The question here is at which share of S replaced by O the lattice parameter b of W3MoS8 (Imm2) reaches 24.2683 Å, within 0.0400 Å, and we answer it with PBE+D3(BJ) calculations in the unnamed plane-wave code. Because runs can only be done at 0, 25, 50, 75 and 100 %, the question has to be settled at one of these settings.

Starting from 75 %, the result is 22.0454 Å. Since the value is too low and one point alone gives no direction, we try 50 % next, which yields 23.5091 Å. The value changed the right way but fell short, so we push on to 25 %, which yields 24.1414 Å. Since the last run approached the target without reaching it, we move on to 0 % and obtain 24.2520 Å. The result is within the tolerance, which completes the search after four runs.